Calculations with LAK in VASP, done for one candidate at a time, are used to find which of 10 crystals that contain sodium has a band gap of 2.370 eV, within 0.100 eV. Structural relaxation preceded the calculations and was done with r2SCAN. Below, each candidate appears with its known mean atomic mass.

| candidate | mean atomic mass (u) |
|---|---|
| BaNa6Sb (R-3m) | 49.63 |
| NaAuTe4 (P2/c) | 121.73 |
| K2Na2H4SeS3 (Cm) | 25.28 |
| NaLiSe2 (P-3m1) | 46.97 |
| NaCrS2 (R-3m) | 34.78 |
| NaCNO (R3m) | 16.25 |
| Na4Mg2SeS3 (Fmm2) | 31.57 |
| Na2Mg2SbP (Cm) | 41.22 |
| NaTi2BiO6 (Fm-3m) | 42.37 |
| NaNbO3 (Cmcm) | 32.78 |

Guiding the choice is a trend seen in earlier results for crystals that contain sodium: a higher mean atomic mass mostly goes with a smaller band gap.

First comes NaCrS2, whose band gap comes out as 1.935 eV. Too low. Moving to a lower mean atomic mass, the next choice is K2Na2H4SeS3 (25.28 u), which yields 3.610 eV. A straight line through the last two results puts the target at a mean atomic mass of about 32.31 u. Of the candidates left, NaNbO3 comes nearest (32.78 u), and it gives 2.408 eV. That is close enough to 2.370 eV, so the search stops after three runs.